Which of 13 crystals of three elements has a volume per atom of 11.931 Å³, within 0.500 Å³? To find out, the volume per atom is calculated with LDA in SIESTA, one candidate at a time.

The mean atomic masses of all candidates are known from the start:

```
candidate                  mean atomic mass (u)
Ba2HfO4 (I4/mmm)                             74
MgZnSe2 (P-6m2)                              62
Nb3WC4 (Pm-3m)                               64
CsCdF3 (cubic perovskite)                    60
ReSeS (P-3m1)                                99
ZnAgF3 (cubic perovskite)                    46
Ti5SiC6 (P31m)                               28
CaSnO2 (P4mm)                                48
Cu2SeS (P3m1)                                60
Ga2SeS (P-6m2)                               63
MgHgTe10 (C2/m)                             125
MgBe3O4 (Pm)                                 14
CoNiCu2 (P3m1)                               61
```

Earlier results for crystals of three elements show that those with a higher mean atomic mass mostly have a larger volume per atom. This guides the choice of the next candidate.

The first candidate is CaSnO2, with a volume per atom of 16.595 Å³. That is too high, so the next candidate should have a lower mean atomic mass: Ti5SiC6, at 28 u. It gives 11.275 Å³. The result lies below the target. We move to a crystal with a higher mean atomic mass, ZnAgF3 (46 u), and get 12.007 Å³. That is close enough to the target to end the search, after three runs, with this crystal.